The biaxial strain in the (0001) plane is sought at which the volume per atom of W4MoN5 (P-6m2) comes to 9.977 Å³, to within 0.020 Å³. Runs use PBEsol with VASP. The entries for this crystal cover -1.6, -0.8, 0, +0.8 and +1.6 % and no other settings.

The first run, at 0 %, gives 10.074 Å³. The current result is too high, and stretching a crystal usually gives it more volume. The search therefore moves to -1.6 %. This gives 9.870 Å³. A linear estimate through the last two points gives about -0.76 %, so the next run is at -0.8 %. It yields 9.971 Å³. The result lies within the tolerance, and the search stops here.